# Search among crystals that contain sulfur for a target minimum direct gap

The minimum direct gap was to come to 2.15 eV, within 0.08 eV, for one of 9 crystals that contain sulfur. The candidates were calculated singly with rMGGAC in VASP. Relaxation of the structures had been done with r2SCAN, ahead of the calculations listed here.

The mean atomic mass of each candidate was already known and is listed below.

| candidate | structure | mean atomic mass (u) |
|---|---|---|
| InAuS2 | R-3m | 93.98 |
| GaCuHg2S4 | I-4 | 82.84 |
| AlAuS2 | R-3m | 72.02 |
| In2S3 | P-3m1 | 65.16 |
| YAgS2 | P3m1 | 65.22 |
| Zn2TeS | R3m | 72.60 |
| Cd2TeS | R3m | 96.12 |
| Y2S3 | P-3m1 | 54.80 |
| Be4S3O | P-43m | 18.53 |

Earlier results for crystals that contain sulfur showed that those with a higher mean atomic mass mostly had a smaller minimum direct gap. This guided the choice of candidates.

1. First, Be4S3O was calculated: 3.33 eV.
2. Too high, so the search moved to a higher mean atomic mass, choosing Y2S3 at 54.80 u. It gave 2.84 eV.
3. Being too high, the result pointed to a higher mean atomic mass. AlAuS2 (72.02 u) was calculated next and gave 2.54 eV.
4. Drawing a straight line through the last two results gave a mean atomic mass of about 94.41 u. InAuS2, at 93.98 u, was closest among those left and gave 2.16 eV.

That result was within the tolerance, and the search among the crystals ended with this one.